# Electron affinity as the selection criterion among films with (111) faces

The aim was to find which of 14 films with (111) faces had an electron affinity of 3.052 eV, within 0.100 eV. The electron affinity was calculated for one candidate at a time with HSE06@PBE in GPAW 26.7.0. Before these calculations, the structures were relaxed with PBEsol. Earlier calculations had already given the band gap for every candidate. These values are shown in the table.

| candidate | crystal structure | film | band gap (eV) |
|---|---|---|---|
| Cs2SnBr6(111) | Fm-3m | 18.7 Å | 2.528 |
| Si4Br(111) | – | 13 Å, H-capped, Br at the surface | 1.472 |
| SrCl2(111) | fluorite | 4.0 Å | 6.367 |
| Na4Li2S3(111) | – | 11 Å, Li at the surface | 3.722 |
| Na3LiO2(111) | – | 13 Å, Li at the surface | 3.639 |
| Mg2OsH6(111) | Fm-3m | 11.5 Å | 4.561 |
| Cs2TeCl6(111) | Fm-3m | 12.1 Å | 3.503 |
| Cs2HfCl6(111) | Fm-3m | 17.8 Å | 5.818 |
| Mg2Si(111) | antifluorite | 7.3 Å | 1.201 |
| Na2S(111) | – | 11 Å, Na at the surface | 3.367 |
| Li8Ag2O5(111) | – | 13 Å, Ag at the surface | 1.307 |
| Si(111) | diamond | 18.8 Å, H-capped | 1.444 |
| Si4H(111) | – | 13 Å, H-capped, H at the surface | 1.600 |
| Na2Te(111) | antifluorite | 8.4 Å | 2.916 |

The choice of candidates followed a trend seen in earlier results for films with (111) faces: where the band gap was larger, the electron affinity was mostly smaller.

Candidate 1, Si(111), gave an electron affinity of 3.597 eV.

The result lay above the target. The next candidate, Cs2SnBr6(111), had a larger band gap (2.528 eV) and gave 4.544 eV.

Cs2SnBr6(111) did not follow the rule of thumb: its result moved away from the target. Factors besides the band gap played a part, and further candidates were calculated. Since the value exceeded the target, Mg2OsH6(111) was chosen for its larger band gap of 4.561 eV. Its result was 1.399 eV.

The last two results, joined by a straight line, pointed to a band gap of about 3.492 eV. Among the remaining crystals, Cs2TeCl6(111) was closest at 3.503 eV, giving 3.058 eV.

The match was found here, after four runs.